We want to find, among 13 crystals that contain technetium, one with a density of 12.24 g/cm³, give or take 0.20 g/cm³. I calculate the density with LDA in VASP 6.6.1 for one candidate after the other. Here are the candidates with their mean atomic masses, which are known in advance:

| candidate | mean atomic mass (u) |
|---|---|
| IrTc (CsCl type) | 144.6 |
| Pd3Tc (Cu3Au type) | 104.1 |
| Tc3Sn (Fm-3m) | 102.4 |
| PtTc (WC type) | 146.0 |
| NbTc (Cmmm) | 95.0 |
| OsTc (CsCl type) | 143.6 |
| Pt3Tc (Cu3Au type) | 170.6 |
| Tc3Ge (Fm-3m) | 90.9 |
| AuTc3 (Cu3Au type) | 122.0 |
| RhTc (WC type) | 100.0 |
| PdTc3 (Cu3Au type) | 99.4 |
| AuTc (P4/mmm) | 147.0 |
| PtTc3 (Cu3Au type) | 121.5 |

Among crystals that contain technetium, a higher mean atomic mass has mostly gone with a higher density in earlier results. That helped decide which candidate to try. I started with OsTc, which gave 16.95 g/cm³. Too high, so the search moved to a lower mean atomic mass. The next candidate, Tc3Sn with 102.4 u, gave 11.28 g/cm³. Drawing a straight line through the last two results, the target should lie near a mean atomic mass of 109.4 u. The closest remaining candidate is Pd3Tc (104.1 u), which gave 12.33 g/cm³. That matches the target of 12.24 g/cm³ within the tolerance, so this is the crystal I was looking for. It took three runs to find it.